### Which of the crystals that contain nitrogen has the wanted band gap

Using PBEsol in VASP, we calculate the band gap of 11 crystals that contain nitrogen one by one until we find a band gap of 0.535 eV within 0.030 eV. The crystal structures had been relaxed with LDA before these calculations.

The mean atomic mass is already known for every candidate and is listed below.

| candidate | structure | mean atomic mass (u) |
|---|---|---|
| AlInSbN | R3m | 69 |
| Ta3Al3N8 | P-6 | 53 |
| Zr2SN2 | P6_3/mmc | 49 |
| TiNbN2 | P2/m | 42 |
| GaN | rock salt | 42 |
| YSc2Ga2N5 | Imm2 | 39 |
| HfTi3AlN3 | P-3m1 | 49 |
| Ga5InN6 | P-3m1 | 46 |
| Sc3InN4 | Cmmm | 38 |
| Hf2CN | R-3m | 96 |
| GaN | NiAs type | 42 |

For crystals that contain nitrogen, earlier results suggest a simple rule: a higher mean atomic mass usually means a smaller band gap. We let this rule steer the search.

1. Our first candidate, Ga5InN6, gives 0.622 eV.
2. The value exceeds the target. Next is Zr2SN2, with a higher mean atomic mass, namely 49 u. The calculation gives 0.533 eV.

This crystal matches the target of 0.535 eV, and the search ends after two runs.